# Matching a chosen transverse speed of sound within a set of crystals of space group R3m

Which of these 12 crystals of space group R3m reaches a transverse speed of sound of 1.739 km/s, to within 0.080 km/s? To find out, we run PET-OMat-S calculations in UPET, one crystal after another.

Each candidate's mean nearest-neighbour distance is known from previous calculations and is listed below.

| candidate | mean nearest-neighbour distance (Å) |
|---|---|
| Si6SnC7 | 1.906 |
| TiWMoC2 | 2.116 |
| In4Sb2PN | 2.542 |
| MnCo3Ni | 2.469 |
| ScInN2 | 2.129 |
| Ti2Ni2SiGe | 2.411 |
| Ga4SbAs2P | 2.478 |
| Ga4InAs5 | 2.505 |
| AlGaIn3Sb5 | 2.774 |
| FeNiPdPt | 2.559 |
| BaHfBiSb | 3.111 |
| Al3Ga2As2P3 | 2.407 |

For crystals of space group R3m, earlier calculations suggest that as mean nearest-neighbour distance rises, transverse speed of sound tends to fall. The choice of the next candidate follows this trend.

Our first calculation is for Si6SnC7, with a result of 6.176 km/s. That is too high, so we move to a crystal with a larger mean nearest-neighbour distance: BaHfBiSb, at 3.111 Å. It gives 1.736 km/s. BaHfBiSb comes out at 1.736 km/s, close enough to 1.739 km/s. That completes the search in two runs.